Solution: the strain along [001] under uniaxial stress needed for a given transverse strain of HfTi3O8 (P2)

We look for the strain along [001] under uniaxial stress that brings the transverse strain of HfTi3O8 (P2) to −0.649 %, allowing a deviation of 0.060 %. Each run uses PBEsol in Quantum ESPRESSO 7.5. Keep in mind that the crystal can be computed at -2, -1, +1 and +2 % only.

The search begins with a run at +1 %, which gives −0.309 %. The value so far is too high. Since a crystal that is stretched in one direction usually shrinks across it, the next setting to try is +2 %, which gives −0.619 %. That result is close enough to −0.649 %, and the search stops after two runs.